Finding a wanted effective hole mass among crystals of space group R-3m

I used r2SCAN+rVV10 in VASP to find which of 11 crystals of space group R-3m reaches an effective hole mass of 0.42 mₑ. The tolerance was 0.03 mₑ, and each run covered one candidate. From earlier calculations we have the band gap for each candidate:

```
candidate	band gap (eV)
NaCuI2	1.88
LiYTe2	1.26
Pb4Sb2Te2S5	0.43
As2Te2Se	0.58
LiAgCl2	3.06
Al4C3	1.67
ScInN2	2.25
Pb4As2Te2S5	0.39
LiYSe2	1.90
ZrIN	0.97
LiYS2	2.29
```

For crystals of space group R-3m, earlier results link the two properties. Those with a larger band gap mostly have a larger effective hole mass. I picked candidates on that basis.

LiAgCl2 came first. Its effective hole mass is 1.03 mₑ.

Too high, so I picked LiYTe2, whose band gap is smaller at 1.26 eV. Its result is 0.40 mₑ.

So this is the crystal that meets 0.42 mₑ.